The question is which of 16 crystals that contain nickel has a transverse speed of sound of 3.430 km/s, within 0.040 km/s. The transverse speed of sound is calculated for one candidate at a time with MACE-MPA-0 in MACE. The following table gives, for each candidate, the mean nearest-neighbour distance taken from earlier calculations.

| candidate | mean nearest-neighbour distance (Å) |
|---|---|
| Co2NiPdSi3Ge (Pm) | 2.3044 |
| Ni3Ag (Cmmm) | 2.6089 |
| FeNi5PdRe (P4/mmm) | 2.5570 |
| Co3Ni3Pt2 (C2/m) | 2.5766 |
| LaCo3Ni2 (Cmmm) | 2.4898 |
| Co4Ni3Cu (P-4m2) | 2.4860 |
| BaTiNi2Sb2 (R3m) | 2.5996 |
| Zr2Co3Ni (R-3m) | 2.5789 |
| FeCo3Ni3Pt (P-4m2) | 2.5130 |
| FeNi6Sn (P4/mmm) | 2.5207 |
| Fe2NiPt (Cmmm) | 2.6232 |
| NbAlNiRu (P4mm) | 2.5921 |
| Ni2MoSi3 (R3m) | 2.3412 |
| Ni2PdPt (P4mm) | 2.5512 |
| HfCoNiSi2 (C2/m) | 2.3740 |
| CrFeNi2 (Pmmm) | 2.4920 |

The choice of the next candidate is guided by earlier results for crystals that contain nickel, in which a larger mean nearest-neighbour distance is mostly accompanied by a lower transverse speed of sound.

1. The first calculation concerns Co3Ni3Pt2. Its transverse speed of sound comes out at 2.964 km/s.
2. Because the result lies below the target, the choice falls on a crystal with a smaller mean nearest-neighbour distance, namely Co4Ni3Cu (2.4860 Å). The calculated value is 3.425 km/s.

The crystal thus meets the target of 3.430 km/s, and the search concludes.